One of 12 crystals that contain yttrium with a formation energy of -0.88 eV/atom, within a tolerance of 0.10 eV/atom, is sought. The candidates are calculated in turn with PBEsol, using SIESTA.

The table below lists the volume per atom of the candidates, as obtained in earlier calculations.

```
candidate,structure,volume per atom (Å³)
YScAl2O6,Imm2,9.8
YInAu2,Heusler,20.3
YNb2V4Sn6,C222,19.2
Y2AgO4,I4/mmm,13.1
YZnSn,Imma,21.5
YTaN2,P6_3/mmc,11.9
YBiO4,C2/c,13.2
YAgSe2,P2_12_12_1,23.6
Y6ScInN8,R-3m,13.8
YPd3,Cu3Au type,16.7
LiYO2,I4_1/amd,12.6
Y4O,Pm-3m,23.3
```

In earlier results for crystals that contain yttrium, the formation energy mostly rises with the volume per atom, a larger volume per atom going with a higher formation energy. This trend guides the selection.

1. The first candidate is YZnSn, for which a formation energy of -0.48 eV/atom is obtained.
2. A crystal with a smaller volume per atom is needed because the last value is too high. The choice falls on YNb2V4Sn6 (volume per atom 19.2 Å³), which gives -0.28 eV/atom.
3. The calculation for YNb2V4Sn6 leads away from the target, contrary to the rule of thumb. Other factors besides the volume per atom must be involved, and the search is resumed. Since the value exceeds the target, a candidate with a smaller volume per atom is chosen, namely YPd3 (16.7 Å³). The calculation yields -0.88 eV/atom.

With this, the crystal that was sought has been found.